**Cs2O (R-3m): finding the biaxial strain in the (0001) plane that gives a target band gap**

At which biaxial strain in the (0001) plane does the band gap of Cs2O (R-3m) come to 1.814 eV, within 0.005 eV? We answered this with HSE06@PBE calculations in GPAW 26.7.0. Structural relaxation had been done with PBE before these calculations. Only -3, -2, -1 and 0 % are available as settings for the runs.

Starting at −3 %, we obtain 1.918 eV. An extreme setting was tried first. It gave a value that was too high, which left settings on one side only. The second run, with −1 %, gave 1.847 eV.

From a straight line through the last two results, the target lies at about −0.1 %. At 0 %, the closest setting, the value is 1.814 eV. This lies within the tolerance, which ends the search after three runs.